Among 14 crystals that contain carbon I want to find one with a Debye temperature of 483 K, within 20 K. The Debye temperature is computed with PET-OMat-S in UPET for one candidate after another. The following table gives the mean atomic mass of the candidates, which is known beforehand.

```
candidate	mean atomic mass (u)
Ti2Si3C5 (R3m)	24.0
HfTi2C3 (Immm)	51.7
TaNbCr2C2 (P3m1)	67.0
LiCo3C (Pm-3m)	39.1
Ti7CN6 (R-3m)	30.8
V2GaC (R3m)	45.9
NbVC2 (P-6)	42.0
NbSi4C5 (R3m)	26.5
MgCdC2S6 (R-3)	35.3
TaMoC2 (P-3m1)	75.2
CrMoC2S2 (P2/m)	39.3
V2CN (P-6m2)	32.0
Si4GeSn2C5 (Cm)	40.2
TiSi4C5 (R3m)	22.0
```

Among crystals that contain carbon, a higher mean atomic mass has mostly gone with a lower Debye temperature in earlier results, so I let that steer the search.

I start with Ti2Si3C5, whose Debye temperature comes out at 734 K.

Since the value lies above the target, I choose a crystal with a higher mean atomic mass. This is HfTi2C3 (51.7 u), which gives 661 K.

That is too high, so I turn to a crystal with a higher mean atomic mass: TaNbCr2C2, at 67.0 u. It gives 475 K.

This is close enough to the target of 483 K, so I stop here with this crystal after three runs.